The mean nearest-neighbour distance of NbSeS (single layer) is to reach 2.535 Å, within 0.001 Å, by a suitable choice of biaxial strain in its plane. Calculations with PBE in CP2K 2026.2 find it. Runs are possible only at 0, +0.5, +1 and +1.5 %.

The first run, at 0 %, gives 2.531 Å.

With the value too low and given that stretching a crystal usually moves its atoms apart, the search moves to +0.5 %. Result: 2.535 Å. This matches 2.535 Å within the tolerance, which ends the search.